The question is which thickness of a film with (11-20) faces brings the ionisation energy of AlN (P6_3/mmc) to 4.77 eV, with a tolerance of 0.02 eV. It is answered with PBE calculations in VASP. Results can be obtained for 5, 6.6, 8.3 and 9.9 Å, and for no setting in between or beyond.

Starting at 9.9 Å, the result is 4.68 eV. Starting from an extreme setting gave a value that is too low. That leaves settings on one side only, and the next run, with 6.6 Å, gives 4.90 eV.

With the target bracketed by 6.6 Å and 9.9 Å, the next setting is 8.3 Å. The result is 4.76 eV. This run is within the tolerance. No further settings are tried.

The table lists the runs above in the sequence in which they were made.

| thickness (Å) | ionisation energy (eV) |
|---|---|
| 9.9 | 4.68 |
| 6.6 | 4.90 |
| 8.3 | 4.76 |